**Matching a target maximum zone-centre phonon frequency without LO shift within crystals of space group P4/nmm**

We search 10 crystals of space group P4/nmm for a maximum zone-centre phonon frequency without LO shift of 584.0 cm⁻¹, within 20.0 cm⁻¹, with one r2SCAN calculation in the unnamed plane-wave code per candidate. The mean nearest-neighbour distance of each candidate, known from earlier calculations, is listed below.

```
candidate  mean nearest-neighbour distance (Å)
HfNbN                                    2.196
TaNb                                     2.857
HfSiSe                                   2.683
ZrPdP2                                   2.594
PbClF                                    2.719
YInN2                                    2.286
NaCuTe                                   2.852
MgAlSi                                   2.624
WSiAs                                    2.565
HfTiC2                                   2.173
```

The choice uses the trend found earlier for crystals of space group P4/nmm: a larger mean nearest-neighbour distance mostly comes with a lower maximum zone-centre phonon frequency without LO shift.

The search begins with HfTiC2, with a maximum zone-centre phonon frequency without LO shift of 695.5 cm⁻¹. Since the result is too high, we turn to a larger mean nearest-neighbour distance and take YInN2 (2.286 Å). It gives 618.1 cm⁻¹. This is too high, so a crystal with a larger mean nearest-neighbour distance follows: WSiAs (2.565 Å), which gives 444.5 cm⁻¹. The search stopped without a match. A mean nearest-neighbour distance between 2.286 Å and 2.565 Å would be expected from the results and the guiding rule, but no candidate left to try falls in that range. The value closest to it was 618.1 cm⁻¹, obtained for YInN2.